# Biaxial strain in the (001) plane required for a given mean nearest-neighbour distance of In6AsP5 (Pm)

Calculations with PBEsol, carried out in VASP, are used to find the biaxial strain in the (001) plane that brings the mean nearest-neighbour distance of In6AsP5 (Pm) to 2.5558 Å, within 0.0007 Å. Calculations are available only at the following settings: 0, +1, +2 and +3 %.

The first run, at 0 %, gives 2.5498 Å. At this point the value is too low. From physics, stretching a crystal usually moves its atoms apart, so +2 % comes next, with a result of 2.5606 Å. A straight line through the last two runs reaches the target at about +1.1 %. The nearest available setting is +1 %, which gives 2.5562 Å. With 2.5562 Å at +1 %, the 2.5558 Å target is reached after three runs.